Share of Zn replaced by Cd as a control on the volume per atom of Zn (hcp)

At which share of Zn replaced by Cd does the volume per atom of Zn (hcp) come to 16.282 Å³, within 0.300 Å³? Calculations with PBEsol in VASP are used to answer this. Only the settings 0, 25, 50, 75 and 100 % were available for the runs.

A first run is made at 50 % and gives 18.018 Å³.
Since the value is above the target and a single run gives no direction, a second run follows at 0 %, giving 14.226 Å³.
Drawing a straight line through the last two results puts the target at about 27 %. Of the available settings, 25 % is nearest, and it gives 16.128 Å³.
That result lies close enough to 16.282 Å³, so no further run is needed.